Goal: a density of states near the Fermi level of 0.39 states/eV per atom (tolerance 0.01 states/eV per atom) for LiBi (P4/mmm), by adjusting the thickness of a film with (110) faces. Method: optB86b-vdW in VASP 6.6.1. Structural relaxation was done separately, with PBEsol, before these runs. My runs are restricted to a fixed set of settings, namely 7.1, 11.8, 16.5 and 21.3 Å.

I started at 16.5 Å and obtained 0.30 states/eV per atom. The value is below the target. To find the direction, I tried 21.3 Å, which gave 0.29 states/eV per atom. That moved away from the target. I turned to the other side and tried 7.1 Å, which gave 0.47 states/eV per atom. With the target between 7.1 Å and 16.5 Å, the next run was at 11.8 Å. The result was 0.39 states/eV per atom. The result lies within the tolerance of the target, so no further runs are needed.